### Finding the biaxial strain in the (001) plane that gives MnCoAs4 (P2/m) a chosen in-plane stress

Suppose we need the in-plane stress of MnCoAs4 (P2/m) to be 3.372 GPa, within 0.700 GPa. We find the biaxial strain in the (001) plane that achieves this by calculating with PBEsol in VASP 6.6.1 at one setting after another. Runs were not possible at arbitrary settings. We could use -2, -1, +1 and +2 % and no others.

At −2 %, the starting point, the calculation yields −7.740 GPa.

The result so far is too low. Since more stretching needs more tensile stress, the next setting should lie on the side that corrects this, so we ran +1 %, which gave 3.345 GPa.

The value is within the tolerance, which completes the search after two runs.